# Search over share of Ga replaced by Al for a given density of states near the Fermi level of Ga2PN (P4/mmm)

Task: set the share of Ga replaced by Al so that the density of states near the Fermi level of Ga2PN (P4/mmm) is 0.294 states/eV per atom, within 0.009 states/eV per atom. Method: HSE06. Program: the unnamed code. Only the settings 0, 25, 50, 75 and 100 % can be computed.

The first run, at 25 %, gives 0.250 states/eV per atom. This is too low. The direction is not yet known, so a second run is made at 75 %. It gives 0.156 states/eV per atom. From the last two runs, a straight line puts the target at about 2 %. At 0 %, the closest setting, the run gives 0.299 states/eV per atom. This is within the tolerance. The search ends.